The question is at which biaxial strain in the (001) plane the volume per atom of BaAsF (Cmcm) reaches 24.44 Å³, within 0.08 Å³. I answered it with r2SCAN calculations in the unnamed code. We can only run the calculations at -2, -1, 0, +1 and +2 %.

Starting at 0 % gives 24.02 Å³. The value so far is too low. Since stretching a crystal usually gives it more volume, the next run was +1 %, which gave 24.41 Å³. That is close enough to 24.44 Å³, so no further runs are needed.